### Determination of the pressure at which ThFe2 (cubic Laves) attains a specified lattice parameter a

At which pressure does the lattice parameter a of ThFe2 (cubic Laves) come to 7.27 Å, to within 0.01 Å? This is answered here by MACE-MPA-0 calculations using MACE. Runs are limited to the following settings: 0, 3, 6, 9 and 12 GPa.

At 0 GPa, a value of 7.38 Å is obtained. The current value being too high, the next setting is taken on the side indicated by the fact that pressure usually shortens the lattice parameters. At 3 GPa, 7.33 Å is found.

A straight line through the last two runs reaches the target at about 6.6 GPa. The nearest available setting, 6 GPa, gives 7.28 Å. The target of 7.27 Å is thus reached within the tolerance, and the search ends here.

In the table below, each run is given in the order in which it was performed.

| pressure (GPa) | a (Å) |
|---|---|
| 0 | 7.38 |
| 3 | 7.33 |
| 6 | 7.28 |